Here the question is at what share of Be replaced by Al the entropy at 298 K of BeRh (CsCl type) comes to 23.26 J/(K·mol of atoms) within 0.20 J/(K·mol of atoms), and it is answered by PET-OMAD-S calculations run in UPET. Runs are restricted to 0, 33.3, 66.7 and 100 %.

At 100 %, the initial value is 25.65 J/(K·mol of atoms).

The first run was made at one end of the available range, and its result was too high. Only settings on one side of it therefore remain, and the next run uses 66.7 %, which gives 24.56 J/(K·mol of atoms).

A linear estimate from the last two points puts the target near 27 %, so the next run is at 33.3 %, the closest available setting. It yields 23.34 J/(K·mol of atoms).

Since this is within the tolerance, no further runs are needed, and the search is complete after three runs.